Selection of crystals of four elements by band gap

Calculations with optPBE-vdW in VASP are used to search 10 crystals of four elements for a band gap of 1.29 eV, within 0.05 eV. One candidate is calculated at a time. The calculations were performed on structures that had been relaxed beforehand with HSE06. The table below lists the known mean atomic mass for each candidate.

\begin{tabular}{lr}
\hline
candidate & mean atomic mass (u) \\
\hline
InAgTeSe (Pc) & 107.32 \\
BaAgSeF (P4/nmm) & 85.79 \\
Zn4CdSe3S2 (R3m) & 67.50 \\
Ga2In2Te5S (Cm) & 103.91 \\
ZnCd4Te4Se (I-4m2) & 110.44 \\
ScInAu2S4 (P222\_1) & 85.24 \\
ScInCu2S4 (P222\_1) & 51.89 \\
Li2ScInS4 (P222\_1) & 37.74 \\
ScInAg2S4 (P222\_1) & 62.97 \\
InAgTeSe (P1) & 107.32 \\
\hline
\end{tabular}

Earlier results for crystals of four elements show that those with a higher mean atomic mass mostly have a smaller band gap. This guides the choice of the next candidate.

The search begins with ZnCd4Te4Se. Its band gap is calculated as 0.55 eV.

Since the result falls short of the target, the next candidate should have a lower mean atomic mass. This is BaAgSeF (85.79 u), which gives 1.30 eV.

This is the crystal in question, and no further candidates are examined.